This entry searches 10 crystals of space group R-3m that contain tin for one with a mean nearest-neighbour distance of 2.66 Å, within 0.03 Å. Candidates are calculated one by one with PBE in VASP 6.6.1. For every candidate, the mean atomic mass is already known. It is listed below.

| candidate | mean atomic mass (u) |
|---|---|
| Cu3Pd3Sn2 | 93.4 |
| Sn8Sb4BrCl3 | 101.4 |
| Co3Sn2S2 | 68.3 |
| InCd2Ag4Sn | 111.2 |
| Sn2TeS3 | 76.9 |
| Sn2TeSe | 111.0 |
| PbSnS2 | 97.5 |
| Sn2SbCl | 98.7 |
| SnP3 | 52.9 |
| ZrSnH4 | 35.7 |

For crystals of space group R-3m that contain tin, mean atomic mass and mean nearest-neighbour distance mostly rise together: a higher mean atomic mass, a larger mean nearest-neighbour distance. This guides which candidate comes next.

Run 1 is Sn2SbCl. Its mean nearest-neighbour distance comes out as 3.10 Å. That is too high. So the next candidate has a lower mean atomic mass: Co3Sn2S2, with 68.3 u. It gives 2.31 Å. Linear estimate: a mean atomic mass of about 81.8 u. Nearest remaining candidate: Sn2TeS3, with 76.9 u. Result: 2.67 Å. That matches 2.66 Å. Search done after three runs.